Among 10 films that contain aluminium, one with a minimum direct gap of 0.74 eV (tolerance 0.06 eV) is sought. Candidates are calculated one by one using PBEsol in the unnamed code.

Starting point: mean nearest-neighbour distance per candidate, from earlier calculations.

```
candidate	crystal structure	film	mean nearest-neighbour distance (Å)
Sc4AlGaN6(010)	C2/m	9.2 Å	2.049
Sc5Al5In10Sb4N16(010)	–	8 Å, Sb at the surface	2.058
ZnAl4As4Se(11-20)	R3m	6.0 Å	2.416
AlCuO2(10-10)	P6_3/mmc	4.9 Å	1.834
AlGaIn3Sb5(11-20)	R3m	4.5 Å	2.698
GaAlAs2(110)	I-42d	18.0 Å	2.442
AlGa2N3(100)	Imm2	6.3 Å	1.853
ScZnAlO4(11-20)	R3m	4.8 Å	1.867
Sc2AlInN4(010)	Cm	6.3 Å	1.998
AlGaIn3P5(010)	Cm	6.0 Å	2.409
```

The choice of candidates follows a trend seen earlier for films that contain aluminium. Where the mean nearest-neighbour distance is larger, the minimum direct gap is mostly smaller.

First candidate: ZnAl4As4Se(11-20). Calculated minimum direct gap: 0.35 eV. The result is too low. AlGaIn3P5(010), with a smaller mean nearest-neighbour distance (2.409 Å), follows and gives 0.74 eV. The value agrees with 0.74 eV within tolerance, which identifies this crystal as the one being searched for.